**Screening crystals that contain tungsten for a target shear modulus**

There are 15 crystals that contain tungsten. We need one with a shear modulus of 193.55 GPa within 6.00 GPa. Each candidate is run separately with LDA in SIESTA 5.4.2.

Volume per atom for each candidate, known from earlier calculations:

| candidate | volume per atom (Å³) |
|---|---|
| WS2 (Pa-3) | 16.31 |
| WPI (P-6m2) | 19.64 |
| WO3 (P6/mmm) | 14.81 |
| WSe3 (P6/mmm) | 31.76 |
| WMo3S8 (Imm2) | 16.89 |
| TiWSi2 (P-6m2) | 14.34 |
| WMoTe2S2 (P-6m2) | 20.30 |
| PtW3 (Cu3Au type) | 15.14 |
| WSnSe4 (P-6m2) | 22.06 |
| WMoTe4 (Pmma) | 24.35 |
| WSe2 (P6_3/mmc) | 19.80 |
| NbW3C4 (Pm-3m) | 10.30 |
| BaSrW2O8 (I-4) | 14.86 |
| WSeS (P3m1) | 18.12 |
| Ru3W (Pmmm) | 13.78 |

Earlier results on crystals that contain tungsten are used here. In that group, the shear modulus is mostly lower where the volume per atom is larger.

Run 1 is PtW3. The shear modulus comes out at 139.97 GPa.

The result is below target. We move to a smaller volume per atom and pick Ru3W (13.78 Å³). Result: 177.07 GPa.

Too low. We choose NbW3C4, with a smaller volume per atom of 10.30 Å³. It gives 193.49 GPa.

The target was 193.55 GPa. This crystal meets it, so the search stops.